### Crystals that contain tin: selection by band gap

This search covers 11 crystals that contain tin. The target is a band gap of 1.60 eV, within 0.10 eV, calculated with r2SCAN in VASP 6.6.1 for one candidate at a time. The crystal structures had been relaxed beforehand with a different method, PBE.

For all candidates the mean atomic mass is known in advance, as listed here.

| candidate | mean atomic mass (u) |
|---|---|
| CsRbSnI4Br2 (Cm) | 111.61 |
| Cu3Ag3Sn2 (Pm) | 93.96 |
| Sc2GeSnTe5 (Cm) | 102.14 |
| SnSiO4 (I-4) | 35.13 |
| GeSn2Se3 (P-3m1) | 91.16 |
| MgSnSeS (P4/mmm) | 63.51 |
| K2SnBr6 (Fm-3m) | 75.15 |
| Zn4SiGeSn2N8 (P1) | 44.48 |
| Si3SnO8 (P2/m) | 27.58 |
| Cu2ZnSnS4 (Pmn2_1) | 54.93 |
| Ba2TiSnO6 (Amm2) | 53.72 |

Among crystals that contain tin, a higher mean atomic mass has in earlier results mostly gone with a smaller band gap. The search makes use of this.

The calculation for Ba2TiSnO6, the first candidate, gives a band gap of 2.34 eV.

This is too high, so a crystal with a higher mean atomic mass is taken next: K2SnBr6, whose mean atomic mass is 75.15 u. It gives 1.59 eV.

This lies within the tolerance of the target, and the crystal is the one looked for. The search ends after two runs.